Searching crystals of space group R3m for a crystal with a wanted minimum direct gap

This search covers 12 crystals of space group R3m and targets a minimum direct gap of 0.957 eV within 0.100 eV. The minimum direct gap is calculated for each candidate in turn, with r2SCAN in VASP. All structures had been relaxed with rev-vdW-DF2 before these calculations. The table below gives the known mean atomic mass of every candidate.

| candidate | mean atomic mass (u) |
|---|---|
| GeBi2Te3Se | 136 |
| TaPb3PO8 | 74 |
| AlInAsCl | 63 |
| Pb3AsPO8 | 66 |
| CdSnS2 | 74 |
| ScInAsCl | 68 |
| ZnSnS2 | 62 |
| GeBi2Te4 | 143 |
| AgPO3 | 37 |
| SiPbP2 | 74 |
| TiPbSeC | 87 |
| HgSnS2 | 96 |

In earlier results for crystals of space group R3m, candidates with a higher mean atomic mass were mostly those with a smaller minimum direct gap. This informs which one we try next.

1. Our first calculation, for Pb3AsPO8, yields 3.654 eV.
2. The result is above the target. Next is GeBi2Te4, with a higher mean atomic mass of 143 u, giving 0.421 eV.
3. The last two results point, on a straight line, to a mean atomic mass of about 130 u. The nearest remaining crystal is GeBi2Te3Se, with 136 u, giving 0.425 eV.
4. The result is below the target. Next is HgSnS2, with a lower mean atomic mass of 96 u, giving 0.680 eV.
5. The value is too low, and TiPbSeC, having a lower mean atomic mass of 87 u, is therefore examined. It gives 0.942 eV.

The search ends here, since this crystal is the one that matches 0.957 eV.